Tuning the Poisson's ratio of BeS (zinc blende) through the pressure

Which pressure puts the Poisson's ratio of BeS (zinc blende) at 0.2544, allowing 0.0020 either way? Runs with PBEsol in Quantum ESPRESSO 7.5 provide the answer. Runs were possible at a fixed set of values, namely 0, 3, 6 and 9 GPa.

The search begins at 0 GPa, which gives 0.2231.

The first run sat at one end of the range of settings, and its result came out too low. That leaves settings on one side only. The next run, at 6 GPa, gives 0.2544. That counts as a match for 0.2544. The search stops after two runs.